To locate the strain along [001] under uniaxial stress at which SrCaZrTiO6 (P-42c) attains a volume per atom of 12.655 Å³ within 0.009 Å³, we performed rigid-ion Morse calculations in LAMMPS 22 Jul 2025 at several settings. The setup permits computations at -1, 0, +1 and +2 %, and no further settings are included in the series.

We begin at +2 %, where the calculation yields 12.838 Å³. As the current result is too high and stretching a crystal usually gives it more volume, the search continues on the side this indicates, with +1 %. That run gives 12.775 Å³. The linear estimate from the last two runs places the target at roughly -0.9 %, so the next run is made at -1 %, the nearest setting available. It gives 12.656 Å³. That is close enough to the target, so the search stops at this point, having taken three runs.